Exercise: at which strain along [0001] under uniaxial stress does the band gap of ZnO (wurtzite) reach 0.753 eV, within 0.005 eV? We answer this with calculations using PBEsol+D3(BJ) in Quantum ESPRESSO. Structure relaxation was done earlier, with PBEsol. The allowed settings are -1.5, 0, +1.5 and +3 %. We cannot run a calculation at any other setting.

Start with 0 %. The calculation returns 0.721 eV.

This is too low. One run does not show which way to go. So a second run is made at -1.5 %. It gives 0.752 eV. This value is close enough to the target of 0.753 eV. The search stops here.